## Si2GeSnO8 (Cmm2): adjusting the strain along [100] under uniaxial stress to reach a set band gap

Problem: at which strain along [100] under uniaxial stress does the band gap of Si2GeSnO8 (Cmm2) reach 2.331 eV, within 0.009 eV? We answer this with revTPSS calculations in VASP. The crystal structures used here had previously been relaxed with PBE. Calculations are available only at the following settings: -3, -2, -1 and 0 %.

To start, we try 0 %, which gives 2.267 eV. Since the opening run sat at an end of the available settings and fell short of the target, the search can move in one direction only. The next candidate is -1 %, which yields 2.325 eV. This is within the tolerance, so the search ends.